Among 14 crystals of space group Cm, the crystal with a mean nearest-neighbour distance of 2.6052 Å, within 0.0300 Å, was searched for by calculating candidates individually with PET-OMAD-S in UPET 0.3.1. Below, the candidates are listed together with their previously known mean atomic mass.

\begin{tabular}{lr}
\hline
candidate & mean atomic mass (u) \\
\hline
In3Ag3Te5Se & 115 \\
Al2Ga3InN6 & 38 \\
AlB4SbAs4 & 49 \\
Si4Ge5Sn2C & 60 \\
TaNbCN & 75 \\
Si2GeSnC2 & 45 \\
GeSnPb5C5 & 107 \\
TaAl7CuMo2 & 57 \\
Mg2ZnCdTe4 & 92 \\
Ge4SnTe4Se & 100 \\
Cd2Cu4Sn2Te7S & 103 \\
Ga6SbAs3P2 & 69 \\
ZrSi5Ge5C & 51 \\
Na2HgSnSe3S & 79 \\
\hline
\end{tabular}

Earlier data for crystals of space group Cm suggest that the mean atomic mass and the mean nearest-neighbour distance vary together: where the mean atomic mass is higher, the mean nearest-neighbour distance is mostly larger as well. The choice of candidates followed this pattern.

We began with Ga6SbAs3P2, for which the mean nearest-neighbour distance was calculated to be 2.4080 Å. The result lies below the target. The next candidate, Mg2ZnCdTe4, has a higher mean atomic mass (92 u) and gave 2.7129 Å. Fitting a straight line to the last two results suggests a mean atomic mass of roughly 84 u. Na2HgSnSe3S, at 79 u, is the closest of the candidates left and gave 2.6094 Å. This crystal thus satisfies the target of 2.6052 Å and concludes the search.